To find the biaxial strain in the (0001) plane at which HfS2 (CdI2 type) attains an effective hole mass of 0.673 mₑ, within 0.007 mₑ, we performed a series of r2SCAN calculations with VASP 6.6.1. The crystal structures used in these calculations had been relaxed beforehand with PBE+D3(BJ). Since runs are possible only at -3, -1.5, 0, +1.5 and +3 %, the answer is restricted to these values.

An initial calculation at 0 % yields 0.660 mₑ. The result lies below the target. Because one run alone does not indicate the direction of change, we carried out a second calculation at -3 %, which yields 0.343 mₑ. Since the change went the wrong way, the following run was placed on the opposite side, at +3 %. It gives 0.696 mₑ. Since the target falls between the values obtained at 0 % and +3 %, we chose +1.5 %, which lies between them, and obtained 0.677 mₑ. The calculation at +1.5 % gives 0.677 mₑ, which satisfies the target of 0.673 mₑ. In total, four runs were needed.